Which of 8 crystals of space group I-42m has a band gap of 0.66 eV, within 0.10 eV? We calculate the band gap one candidate at a time with LDA in GPAW. Prior relaxation of the structures used PBEsol. For all candidates, the mean atomic mass is available beforehand:

<table>
<tr><th>candidate</th><th>mean atomic mass (u)</th></tr>
<tr><td>Rb2KNbO8</td><td>35.9</td></tr>
<tr><td>AlCd2CuTe4</td><td>103.2</td></tr>
<tr><td>GaIn3S4</td><td>67.8</td></tr>
<tr><td>Zn2GaCuS4</td><td>49.0</td></tr>
<tr><td>GaIn3Te4</td><td>115.6</td></tr>
<tr><td>CaLi2SiO4</td><td>18.3</td></tr>
<tr><td>RbLaSn2O6</td><td>55.8</td></tr>
<tr><td>GaIn3Se4</td><td>91.3</td></tr>
</table>

For crystals of space group I-42m, a smaller band gap has mostly been found together with a higher mean atomic mass, and the selection relies on this.

For CaLi2SiO4, the first candidate, the band gap comes out as 5.34 eV. Since the value lies above the target, we choose AlCd2CuTe4, a crystal with a higher mean atomic mass (103.2 u). It returns 0.69 eV. This crystal meets the target of 0.66 eV within the tolerance, so the search stops here.